At which pressure does the lattice parameter c of Be4Te3Se (P-4m2) reach 10.74 Å, within 0.01 Å? This is answered by calculations with LDA in GPAW 26.7.0. The possible settings for a run are limited to 0, 2, 4 and 6 GPa, so the answer has to be found among these values.

Run 1 is made at 6 GPa. It gives 10.57 Å. So far the result is too low. It is known that pressure usually shortens the lattice parameters. The search therefore continues with 4 GPa, and the calculation returns 10.65 Å.

From the last two results a linear estimate of 1.8 GPa follows. The nearest available setting to this is 2 GPa, which gives 10.74 Å. With this the target of 10.74 Å is met within the tolerance, and the search is complete.